Using GPAW 26.7.0 with PBE+D3(BJ), 14 crystals that contain phosphorus are screened one at a time for a band gap of 0.78 eV, within 0.04 eV. Before these calculations, all structures were relaxed using PBE.

Known values of mean atomic mass for all candidates are given in the following table.

| candidate | structure | mean atomic mass (u) |
|---|---|---|
| Ga2InSb2P | P3m1 | 88.13 |
| GaInSbP | P3m1 | 84.32 |
| K4BeAsP | R3m | 38.76 |
| AlGaPN | P3m1 | 35.42 |
| In3Sb2P | I-4m2 | 103.16 |
| Mg2PBr | R3m | 39.87 |
| Al5In3P4N4 | Cm | 41.21 |
| Zn3P2 | P4_2/nmc | 51.62 |
| Ga2SbP | Pmn2_1 | 73.05 |
| In4AsP3 | Amm2 | 78.39 |
| BPC2 | P222_1 | 16.45 |
| GaAlP2 | P3m1 | 39.66 |
| AlGaSbP | Pmm2 | 62.36 |
| AlGaInP3 | P3m1 | 50.74 |

For crystals that contain phosphorus, earlier results link a higher mean atomic mass to a smaller band gap in most cases. The choice of candidates follows that trend. Ga2SbP was calculated first and gives 0.00 eV. Too low. Moving to a lower mean atomic mass, the next candidate is AlGaPN (35.42 u), which gives 0.00 eV. The value is below target. A lower mean atomic mass should help, so BPC2 (mean atomic mass 16.45 u) was run next and gives 0.78 eV. Since this crystal fits, the search stops after three runs.